**Finding the pressure at which W2SeS3 (P3m1) reaches a chosen band gap**

The aim here is to find the pressure at which the band gap of W2SeS3 (P3m1) reaches 0.60 eV, within 0.01 eV. This is done with calculations using PBE+D3(BJ) in GPAW 26.7.0. Only a fixed set of settings is available for the runs, namely 0, 1.5, 3 and 4.5 GPa.

The search starts at 0 GPa, where the result is 0.81 eV.

Since the first result was too high and it came from the setting at the very end of the range, the search had to move in the only direction left. This led to 1.5 GPa, which gave 0.71 eV.

The last two results suggest, using a straight line, that the target lies at about 3.1 GPa. The run at 3 GPa, the nearest available setting, gives 0.64 eV.

Following a straight line through the last two points, the target should be reached at about 3.9 GPa. At 4.5 GPa, the closest setting available, the result is 0.57 eV.

The target of 0.60 eV lies between the results for 3 GPa and 4.5 GPa, which are neighbouring settings, but neither result is within the tolerance. The closest is 4.5 GPa, with 0.57 eV. A straight line between the two results reaches the target at about 3.9 GPa.